Finding the pressure that gives GaAs (zinc blende) a chosen density

Using GFN1-xTB in tblite, I searched for the pressure at which GaAs (zinc blende) has a density of 5.155 g/cm³, within 0.009 g/cm³. Calculations are possible at 0, 0.5, 1, 1.5 and 2 GPa only, and at no other setting.

The first run, at 0 GPa, gives 4.986 g/cm³. The current value is too low. From physics, pressure raises the density. The next setting is therefore 0.5 GPa, and there the value is 5.029 g/cm³.

A straight line through the two latest runs points to about 1.97 GPa. The nearest available setting is 2 GPa, where I obtained 5.161 g/cm³. That result lies close enough to the target of 5.155 g/cm³, and the search stops after three runs.